**Finding a target band gap in crystals that contain zinc**

Which of 15 crystals that contain zinc has a band gap of 3.48 eV, within 0.10 eV? We calculate the band gap one candidate at a time with rSCAN in VASP.

Here is the mean nearest-neighbour distance of each candidate, taken from earlier calculations.

| candidate | structure | mean nearest-neighbour distance (Å) |
|---|---|---|
| ZnCd2F6 | P-3m1 | 2.2068 |
| ZnO | wurtzite | 1.9724 |
| CaZnSe2 | P3m1 | 2.5466 |
| MgZnW2O8 | P2 | 1.8728 |
| MgZnSe2 | P3m1 | 2.4840 |
| YZn2Cu | Heusler | 2.8016 |
| ZnS | P6_3mc | 2.3291 |
| ZnAl2O4 | spinel | 1.9140 |
| ZnSe | zinc blende | 2.4530 |
| ZnHgTeSe | R3m | 2.6122 |
| ZnRe | CsCl type | 2.6131 |
| ZnO | zinc blende | 1.9735 |
| ZnCdO2 | P3m1 | 2.0188 |
| MgZnMo2O8 | P2 | 1.8499 |
| ZnSe | NiAs type | 2.6660 |

For crystals that contain zinc, those with a larger mean nearest-neighbour distance mostly have a smaller band gap. We use this to choose the next candidate.

The search begins with ZnSe (NiAs type). The result is 0.00 eV. Below target. ZnAl2O4 has a smaller mean nearest-neighbour distance, 1.9140 Å, and gives 4.80 eV. From the last two results, a straight line gives about 2.1208 Å for the mean nearest-neighbour distance. We take ZnCd2F6 (2.2068 Å) and get 3.53 eV. The result meets the target of 3.48 eV, so this is our crystal.